This entry records the search for the strain along [1-100] under uniaxial stress at which the volume per atom of SiGe (wurtzite) reaches 22.242 Å³, within 0.030 Å³. Each run is a PW91 calculation performed in VASP. Calculations are available only at the following settings: -2, -1, 0, +1 and +2 %.

The initial setting is 0 %, and the corresponding result is 22.098 Å³.

So far the result is too low. It is known that stretching a crystal usually gives it more volume. The search therefore moves to +1 %, which yields 22.245 Å³.

With 22.245 Å³ at +1 %, the target is reached. The search required two runs.